The aim was to find the share of Ba replaced by Pb at which the mean nearest-neighbour distance of BaTiO3 (R3m) reached 1.99 Å, within 0.01 Å. This was answered with PBE calculations in GPAW 26.7.0. Runs were possible only at the following settings: 0, 33.3, 66.7 and 100 %.

A first run at 66.7 % gave 2.02 Å. Too high so far. One run alone could not show the direction, and a second was made at 100 %, with 1.99 Å. At 100 %, with 1.99 Å, the target was met after two runs.